## The share of N replaced by Cl needed for a given distance to the site's neighbours of GaN (wurtzite)

This section finds the share of N replaced by Cl at which the distance to the site's neighbours of GaN (wurtzite) comes to 2.4704 Å, within 0.0100 Å, using calculations with PBEsol in the unnamed plane-wave code. Calculations are available only at 0, 5.56, 12.5 and 25 %.

At 5.56 %, the first calculation gives 2.4395 Å. The result lies below the target. Since one run cannot show the direction, a second one is made at 0 %. It yields 1.9475 Å.

That moved away from the target. The next run therefore goes to the other side, at 12.5 %, and gives 2.4688 Å. The target is reached within the tolerance, and the search finishes here.